# The in-plane stress of Ti2Ni2SiGe (P2_1/m) as a function of biaxial strain in the (010) plane

I now ask what biaxial strain in the (010) plane brings the in-plane stress of Ti2Ni2SiGe (P2_1/m) to -1.1 GPa, allowing a tolerance of 0.2 GPa. To find out, I carried out a series of PET-OMat-S calculations in UPET 0.3.1. The available data are limited to the settings -1, -0.5, +0.5 and +1 %.

I started the search at +0.5 %, where the value comes out as 1.0 GPa. It is known that more stretching needs more tensile stress. With the current value too high, this points me towards -1 %, where the result is -2.1 GPa. The straight line through the previous two results meets the target near -0.52 %. I chose -0.5 % as the closest setting and obtained -1.1 GPa. This lies within the tolerance of the target, so I end the search here, after three runs.